# The strain along [001] under uniaxial stress at which BaSrZrTiO6 (Pmm2) reaches the transverse strain I was after

For BaSrZrTiO6 (Pmm2), I searched for the strain along [001] under uniaxial stress that sets its transverse strain to -0.138 %, within 0.030 %, using PBE in VASP 6.6.1. I could only run the calculations at -1.5, -0.75, +0.75 and +1.5 %, so the answer has to come from those settings.

My first run, at -1.5 %, gives 0.317 %. So far the value was too high. It is well established that a crystal that is stretched in one direction usually shrinks across it, so the next setting to try was -0.75 %, and it gave 0.158 %. The linear estimate from the last two runs is about +0.65 %. The nearest setting I can use is +0.75 %, which gives -0.156 %. This is within the tolerance, so the search is over.